Search log for CoNi4Si10 (Immm): which biaxial strain in the (010) plane gives a mean nearest-neighbour distance of 2.319 Å, with a tolerance of 0.001 Å? Each point is a PET-OMat-S calculation in UPET. Available settings for the runs: -1, 0, +1 and +2 %, and no others.

First run at 0 %: 2.325 Å.

With the value too high and the fact that stretching a crystal usually moves its atoms apart, -1 % is the next setting to run. It yields 2.319 Å. This meets the tolerance. Search finished.